The aim is to find the strain along [0001] under uniaxial stress that gives NiIrSi4 (R-3m) a mean nearest-neighbour distance of 2.3535 Å, to within 0.0005 Å. Runs with LDA in SIESTA settle the question. Runs are available only at the following settings: -0.8, 0, +0.8 and +1.6 %.

The first run, at 0 %, gives 2.3502 Å. Going to +1.6 % is the natural next step, because the value is too low and stretching a crystal usually moves its atoms apart. The run at +1.6 % gives 2.3565 Å.

The last two runs, joined by a straight line, give an estimate of about +0.84 %. The next run therefore goes to +0.8 %, the nearest available setting, giving 2.3536 Å. The run at +0.8 %, with 2.3536 Å, meets the target. The search needed three runs.

For reference, here are all the runs described above, in the order they were carried out.

```
strain (%)  mean nearest-neighbour distance (Å)
0                                        2.3502
1.6                                      2.3565
0.8                                      2.3536
```